Adjustment of the strain along [001] under uniaxial stress for a chosen transverse strain of Ba2SrTi3O9 (P4/mmm)

I searched for the strain along [001] under uniaxial stress at which the calculated transverse strain of Ba2SrTi3O9 (P4/mmm) equals 0.20 % within 0.03 %. All runs used PBE in the unnamed code. Only a fixed set of settings could be run, namely -1, -0.5, +0.5 and +1 %.

The first run, at -1 %, gave 0.26 %.

It is known that a crystal that is stretched in one direction usually shrinks across it. Because the current value was too high, this pointed to +0.5 % as the next setting, and the run there gave -0.13 %.

The results at -1 % and +0.5 % enclose the target. A run at -0.5 %, between them, gave 0.13 %.

This search found no suitable setting. For the neighbouring settings -1 % and -0.5 %, the results lie on either side of 0.20 %, each outside the tolerance. I take -1 %, at 0.26 %, as the closest, and linear interpolation suggests about -0.77 %.